To identify which of 8 films that contain germanium has an electron affinity of 4.3 eV, within 0.1 eV, candidates are calculated singly with TPSS in VASP 6.6.1. All structures were relaxed with PBE before these calculations. For each candidate, the band gap from previous calculations is given in the table below.

```
candidate        crystal structure             film  band gap (eV)
Ge2SnTe3(010)                   Cm            6.5 Å           0.57
Ge2BiSbTe5(010)                 Cm           12.3 Å           0.75
HfGeN2O(010)                    Cc            6.2 Å           2.08
HgGeAsN(11-20)                P3m1            3.9 Å           1.68
SiGe2(100)                  Pmn2_1  8.0 Å, H-capped           1.30
SiGe(11-20)                   P3m1  7.9 Å, H-capped           1.27
Si3Ge(010)                  P2_1/m  7.8 Å, H-capped           1.76
In2Ge2O7(110)                 C2/m           16.0 Å           1.63
```

The choice of candidates follows a trend seen in earlier results for films that contain germanium, where a larger band gap mostly goes with a smaller electron affinity. For Si3Ge(010), the first candidate, the electron affinity comes out as 3.2 eV. The result is too low. The next candidate, SiGe(11-20), has a smaller band gap (1.27 eV) and gives 3.4 eV. This is below the target, so the next candidate has a smaller band gap: Ge2BiSbTe5(010), with a band gap of 0.75 eV. It gives 4.0 eV. The value lies below the target, so Ge2SnTe3(010), whose band gap is smaller at 0.57 eV, is calculated next. It gives 4.3 eV. The result agrees with the target of 4.3 eV within the tolerance. The search ends with this crystal.